We want to find the strain along [100] under uniaxial stress at which Ta2WMoP4 (Pmm2) has a transverse strain of −0.301 %, allowing 0.030 % either way. Each run is a calculation with PET-OMAD-S in UPET. Runs are available at -1, -0.5, +0.5 and +1 % and at no other settings.

The first run, at −1 %, gives 0.289 %. It helps to recall that a crystal that is stretched in one direction usually shrinks across it. With the value too high, this points us toward −0.5 %, which gives 0.145 %. The straight line through our last two points crosses the target near +1.05 %. Running at +1 %, the closest setting, gives −0.287 %. We are now close enough to the target of −0.301 %, and the search is complete after three runs.